Exercise: a search through crystals of space group I-4m2 for a chosen longitudinal speed of sound

Here we search for a longitudinal speed of sound of 5.47 km/s, within 0.10 km/s, among 14 crystals of space group I-4m2. Candidates are calculated one at a time with MACE-MPA-0+D3(BJ) in MACE. From earlier calculations we already know the mean nearest-neighbour distance of every candidate. Here they are:

```
candidate    mean nearest-neighbour distance (Å)
CdHg4S5                                    2.559
Y5Sc3In4N12                                2.305
ScTaO4                                     1.999
ZrHfGe2O8                                  1.818
ZrHfSiGeO8                                 1.768
Sc3Ga5N8                                   1.985
Al3AsP2                                    2.375
ScNbSiGeO8                                 1.761
AlGa4Sb5                                   2.652
Zr5HfSi2O16                                1.912
In3AsP2                                    2.579
LaTaSiGeO8                                 1.794
LaTaSi2O8                                  1.749
Ga3AsP2                                    2.382
```

We pick candidates with one trend in mind. In earlier results for crystals of space group I-4m2, a larger mean nearest-neighbour distance mostly came with a lower longitudinal speed of sound.

Our first run is for ScTaO4, which gives 6.38 km/s. The value is too high, so we choose Y5Sc3In4N12, which has a larger mean nearest-neighbour distance of 2.305 Å. The calculation gives 7.26 km/s. This goes against the rule of thumb: Y5Sc3In4N12 takes us further from the target. Clearly the mean nearest-neighbour distance is not the only factor, and the search goes on. We need a lower result, which points to a larger mean nearest-neighbour distance. AlGa4Sb5, with 2.652 Å, gives 4.13 km/s. A straight line through the last two results puts the target at a mean nearest-neighbour distance of about 2.503 Å. Of the remaining candidates, CdHg4S5 (2.559 Å) comes nearest, and it gives 3.25 km/s. The result for CdHg4S5 moved away from the target, against the rule of thumb. So the mean nearest-neighbour distance is not all that counts. We continue the search. Since we are below the target, we move to a smaller mean nearest-neighbour distance and try Al3AsP2, with a mean nearest-neighbour distance of 2.375 Å. This gives 7.32 km/s. From a linear estimate based on the last two runs, the target should lie at a mean nearest-neighbour distance near 2.459 Å. The closest candidate left is Ga3AsP2, with 2.382 Å. Its result is 5.51 km/s. We are within the tolerance now, so the search stops here with this crystal after six runs.